The question here is which of 10 films that contain copper has an electron affinity of 4.2 eV, within 0.1 eV. The electron affinity is calculated one candidate at a time with PBEsol in GPAW.

Previous calculations have established the band gap of each candidate. These values are collected here.

```
candidate          crystal structure    film  band gap (eV)
Cu2GeS3(010)                      Cc  11.1 Å            0.5
Rb2CuBr2Cl2(001)                Cmce  10.7 Å            0.3
AlCuS2(110)                    I-42d   3.7 Å            2.6
CuInS2(110)                    I-42d   5.8 Å            0.9
AlCuTe2(11-20)                  P3m1   8.5 Å            1.0
Li2AlCuAs2(11-20)                R3m   4.1 Å            1.1
InCuO2(11-20)                   R-3m   6.6 Å            0.4
Cu4SeO(110)                    P-43m  13.2 Å            0.4
InCuTe2(110)                   I-42d   4.4 Å            1.0
CdCu2GeSe4(100)                I-42m   8.6 Å            0.7
```

Since earlier results for films that contain copper show that a larger band gap mostly goes with a smaller electron affinity, the band gap serves as a guide in this search.

Starting with Cu2GeS3(010), we obtain an electron affinity of 4.6 eV. Since the value is too high, the next candidate is CuInS2(110), with a larger band gap of 0.9 eV. Its result is 4.4 eV. From a linear estimate through the last two results, the target lies near a band gap of 1.3 eV. The closest remaining candidate is Li2AlCuAs2(11-20), at 1.1 eV, which gives 2.7 eV. Since the value is too low, the next candidate is AlCuTe2(11-20), with a smaller band gap of 1.0 eV. Its result is 4.3 eV. This crystal is the one sought, and the search ends with four runs in total.